Screening crystals that contain silicon for a chosen mean nearest-neighbour distance

Using PET-OMat-S in UPET, we calculate the mean nearest-neighbour distance of 16 crystals that contain silicon one at a time until we find one that reaches 2.4834 Å within 0.0300 Å.

For each candidate the mean atomic mass is already known, as the following table shows.

| candidate | structure | mean atomic mass (u) |
|---|---|---|
| ZrTa3Si4 | Pm | 93.3 |
| SrMn2Si2 | P4mm | 50.7 |
| Si2Ge3 | R3m | 54.8 |
| YPt2Si2 | P4/nmm | 107.0 |
| Li2MgSiGe2 | R3m | 35.3 |
| Si2Ge3Pb2C | Fmm2 | 87.6 |
| SiC | Iba2 | 20.0 |
| Co3RuSi4 | R3 | 48.8 |
| Cd2SiO4 | I-42d | 45.3 |
| CoNiSi3Ge | R3m | 45.8 |
| CrMoSi2 | P2_1 | 51.0 |
| Mn2HgSi | P4/mmm | 84.6 |
| Pt4SiGe3 | R3 | 128.3 |
| Ag2Au3Pd2Si3 | P2/m | 110.4 |
| Ru3MoSi4 | P-6m2 | 63.9 |
| ZrHfSi2O8 | I-4m2 | 37.8 |

Our choice is guided by earlier results for crystals that contain silicon, in which a higher mean atomic mass mostly went along with a larger mean nearest-neighbour distance. The search opens with Pt4SiGe3, whose calculated mean nearest-neighbour distance is 2.5332 Å. Since the result is too high, Ag2Au3Pd2Si3 comes next. Its mean atomic mass of 110.4 u is lower. The calculation gives 2.5521 Å. The result for Ag2Au3Pd2Si3 moved away from the target, against the rule of thumb, so the mean atomic mass is evidently not all that counts. We nevertheless continue the search. As the last result is too high, we pick YPt2Si2, whose mean atomic mass of 107.0 u is lower, and find 2.5733 Å. Contrary to the rule of thumb, YPt2Si2 took us further from the target, which shows that the mean atomic mass does not decide everything. The search goes on. As the last result is too high, we pick ZrTa3Si4, whose mean atomic mass of 93.3 u is lower, and find 2.5385 Å. By a linear estimate from the last two results, the target should lie at a mean atomic mass of about 71.6 u. The candidate left that comes nearest is Ru3MoSi4, with 63.9 u, and its result is 2.4785 Å. The result lies close enough to the target of 2.4834 Å, and this crystal is therefore the one sought.